# Which of the crystals that contain lanthanum has the formation energy we want

The goal: among 16 crystals that contain lanthanum, find a formation energy of -3.58 eV/atom. Within 0.10 eV/atom is fine. The formation energy comes from PBEsol, run in Quantum ESPRESSO, candidate by candidate. Here is what earlier calculations give for the volume per atom of each candidate.

| candidate | structure | volume per atom (Å³) |
|---|---|---|
| LaYSc2O6 | Cm | 13.032 |
| La2AlSi | Amm2 | 26.221 |
| LaAl | Cmcm | 28.165 |
| LaTl2 | P6_3/mmc | 28.533 |
| La2YCu3O6 | C2/m | 16.776 |
| La2AuO4 | I4/mmm | 15.084 |
| La2AlRuO6 | Fm-3m | 11.384 |
| LaYRu6Si4 | Pmmm | 16.028 |
| BaSrLa2Cu2B2O10 | P4 | 12.511 |
| La3Ni2B2N3 | I4/mmm | 13.712 |
| La2AlFeO6 | P4/mmm | 10.880 |
| LaOF | P4/nmm | 15.588 |
| Ca2LaNbO6 | Pmm2 | 16.937 |
| LaNbO4 | P2/c | 13.524 |
| La4FeCo3Si4 | I-42m | 19.054 |
| LaYSc2O6 | P3m1 | 12.729 |

Here is a useful trend. Among crystals that contain lanthanum, when the volume per atom is larger, the formation energy is mostly higher too. Earlier results show this. We follow it.

1. Start with LaAl. It comes out at -0.32 eV/atom.
2. The value is too high, so we move to a smaller volume per atom. We take LaYSc2O6 (Cm) (13.032 Å³) and get -3.53 eV/atom.

So the answer is LaYSc2O6 (Cm), with -3.53 eV/atom. We needed two runs to get there.